At which share of S replaced by Se does the volume per atom of MgS (rock salt) come to 19.28 Å³, within 0.10 Å³? I used CHGNet 0.3.0 calculations in the chgnet package to find out. I can only run the calculation at the following settings: 0, 50, 75 and 100 %.

At 0 %, the first run gives 17.85 Å³. At the extreme setting used first, the result was too low. I therefore turned to the remaining side and ran 50 %, which gives 19.26 Å³. With this result the search is finished, after two runs in total.